## The band gap of crystals of space group I-4m2: looking for a target value

The question in this section is which of 14 crystals of space group I-4m2 has a band gap of 1.6 eV, to within 0.1 eV. The band gap was calculated one candidate at a time with LAK in VASP. For each of the candidates, the volume per atom is known from previous calculations. These values are given below.

```
candidate  volume per atom (Å³)
Si2C3                       9.5
YTaGe2O8                   12.1
Al3As2P                    22.6
YAgSO                      19.0
NbAlO4                     11.8
CdHg4Te5                   37.9
Si3Ge5Sn2                  25.2
ZrHfSe4                    28.3
In5AsP4                    27.3
HfTiS4                     22.9
Ga2In3As5                  27.5
AlSb2As3                   30.1
La2H2C                     27.0
Ga2InB2P5                  18.0
```

Previous results indicate that, for crystals of space group I-4m2, those with a larger volume per atom tend to have a smaller band gap. I used this to select the candidates.

The calculation for La2H2C, the first candidate, gives 0.0 eV.

The value is below the target, so the next candidate has a smaller volume per atom. This is YAgSO (19.0 Å³), which gives 0.7 eV.

Since the result is too low, I moved to YTaGe2O8, whose volume per atom is smaller at 12.1 Å³, and this gives 4.2 eV.

Based on a straight line through the last two results, the volume per atom needed is about 17.2 Å³. The closest remaining candidate is Ga2InB2P5 (18.0 Å³), giving 1.1 eV.

The search therefore ended without a match. On the basis of the results so far and the rule guiding the search, the crystal being sought should have a volume per atom between 12.1 Å³ and 18.0 Å³, yet none of the untried candidates falls within that range. The closest result was that of Ga2InB2P5, at 1.1 eV.